### Choosing from crystals of four elements on the basis of density

The 12 crystals of four elements considered here are calculated one at a time with PET-MAD-S 1.6 in UPET, until one gives a density of 11.4 g/cm³ within 0.3 g/cm³. For all candidates the mean atomic mass is available in advance:

| candidate | mean atomic mass (u) |
|---|---|
| CuPdIr2B2 (Cc) | 96 |
| Au4SnPbP4 (Amm2) | 124 |
| Ti3TaZn2Si2 (C2/m) | 64 |
| AlCuAgPt (Pmmm) | 98 |
| WTeSO9 (P3m1) | 41 |
| LiTa2AgS6 (Cmmm) | 67 |
| BeGeAsP (I2_12_12_1) | 47 |
| Mg2TiSnO6 (R3) | 31 |
| MgSn4Te4Se (I4mm) | 109 |
| Hf2TaNbSi4 (Pmmm) | 93 |
| HfTi2VSi8 (C222) | 46 |
| MgSnSeC (R3m) | 58 |

Within crystals of four elements, earlier work shows that a higher density is mostly found together with a higher mean atomic mass, and candidates are chosen accordingly.

The first candidate is Mg2TiSnO6, with a density of 4.8 g/cm³. The result falls short of the target. The next candidate is therefore AlCuAgPt, whose mean atomic mass is higher at 98 u, and it yields 11.3 g/cm³. That result is within the tolerance, and this crystal is therefore the one sought.